A crystal with a set transverse speed of sound, chosen from crystals of space group Imm2

Among 11 crystals of space group Imm2, the aim is to find a crystal with a transverse speed of sound of 4.506 km/s, within 0.060 km/s. The calculations use PET-OMAD-S in UPET 0.3.1 and treat one candidate at a time. For each candidate, the mean nearest-neighbour distance is already known from earlier calculations and is given below.

```
candidate   mean nearest-neighbour distance (Å)
LiCuB2C2                                   1.75
Ti2Ta2NbC5                                 2.17
AlGaInAs3                                  2.49
W4Si7Ge                                    2.59
AlIn2P3                                    2.42
VWN2                                       2.11
W5Si9Ge                                    2.59
Zr8Te3SeN8                                 2.32
AlGa4As5                                   2.45
Si9Sn                                      2.37
In5Sb2P3                                   2.60
```

Since earlier results for crystals of space group Imm2 show that those with a larger mean nearest-neighbour distance mostly have a lower transverse speed of sound, the mean nearest-neighbour distance of each candidate offered a guide to where its transverse speed of sound would lie.

The search starts with AlGaInAs3, which gives a transverse speed of sound of 2.481 km/s. This is too low, so a crystal with a smaller mean nearest-neighbour distance is next: VWN2, whose mean nearest-neighbour distance is 2.11 Å. It gives 4.086 km/s. The result lies below the target. The next candidate therefore has a smaller mean nearest-neighbour distance: LiCuB2C2, at 1.75 Å, which gives 4.465 km/s. The search ends here, as this crystal is the one that was looked for.